## The minimum direct gap of AlInAs2 (P3m1) as a function of the thickness of a film with (11-20) faces

At which thickness of a film with (11-20) faces does the minimum direct gap of AlInAs2 (P3m1) reach 1.72 eV, within 0.05 eV? We answer this with HSE06 calculations in VASP. We can run calculations at 4.1, 8.3, 12.4 and 16.6 Å, and at no other settings.

At 8.3 Å, the starting point, the result is 2.19 eV. This is too high, and a single run does not show which way to go, so a second run follows at 4.1 Å. It gives 2.69 eV. That step led away from the target. Trying 12.4 Å, on the opposite side, gives 1.85 eV. The last step went the right way but not far enough, so we continue to 16.6 Å. It gives 1.70 eV. With the result inside the tolerance around the target of 1.72 eV, the search is complete.

All runs mentioned above appear in the table below, arranged in the order in which they were performed.

```
thickness (Å),minimum direct gap (eV)
8.3,2.19
4.1,2.69
12.4,1.85
16.6,1.70
```